Effective electron mass among crystals of space group R3m

Among 14 crystals of space group R3m, find one with an effective electron mass of 0.11 mₑ to within 0.01 mₑ. Each candidate needs its own RPBE calculation in SIESTA 5.4.2. Each candidate's band gap is already known from earlier work. Here they are.

```
candidate     band gap (eV)
CsLaNF                 1.79
Mg2Zn3Cd2Se7           1.08
ScGaO3                 1.86
Al5As3P2               1.56
Mg2TeS                 1.57
AlInAs2                0.31
Cd6HgTe7               0.36
Mg5TeSe2S2             1.45
ZnHgSeS                0.44
Mg4TeSe3               1.69
Al8As5P3               1.47
AlGaO3                 2.70
Al2AsP                 1.49
BaPbSO                 2.01
```

Earlier work on crystals of space group R3m helps here. In those crystals, the effective electron mass mostly rises as the band gap rises. So we pick candidates accordingly. First up is Mg5TeSe2S2, with a result of 0.22 mₑ. The result is above the target. We move to ZnHgSeS, with a smaller band gap of 0.44 eV. Its result is 0.05 mₑ. A straight line through the last two results puts the target at a band gap of about 0.80 eV. Of the candidates left, Mg2Zn3Cd2Se7 comes nearest, at 1.08 eV, and it gave 0.12 mₑ. That matches 0.11 mₑ. The search ends after three runs.